## Searching crystals that contain platinum for a wanted density

The task was to find a crystal with a density of 17.8 g/cm³, within 0.4 g/cm³, among 10 crystals that contain platinum. Calculations used r2SCAN in the unnamed code, one crystal after another. The mean atomic mass was already known for every candidate. It is listed below.

```
candidate      structure  mean atomic mass (u)
PtSnTe4             Imma                137.36
AgPt5             P4/mmm                180.54
AlGaPt      half-Heusler                 97.26
Zr2TiPtSi4            Pm                 67.22
PtIrRu3Si5          P4mm                 83.09
Cu3Pt              P-6m2                 96.43
CdPt3         Cu3Au type                174.41
NiCu2PtSi4            Pm                 61.65
NiPdPt2Si4            Pm                 83.45
TaPt2Mo             Pmm2                166.77
```

Among crystals that contain platinum, a higher mean atomic mass had mostly gone with a higher density in earlier results. We used this to choose. The first candidate was Cu3Pt. Its density came out as 12.6 g/cm³. Too low. The next candidate needed a higher mean atomic mass. PtSnTe4 had 137.36 u and gave 7.2 g/cm³. This time the rule of thumb failed. PtSnTe4 was further from the target. So mean atomic mass was not all that counted, and we continued. Being too low, the result leads to AgPt5, a candidate with a higher mean atomic mass of 180.54 u. Its calculation gives 19.2 g/cm³. Fitting a straight line to the last two results gave a mean atomic mass of about 175.50 u. The next run was on CdPt3, with 174.41 u. The value was 18.0 g/cm³. This crystal met the target of 17.8 g/cm³. The search ended.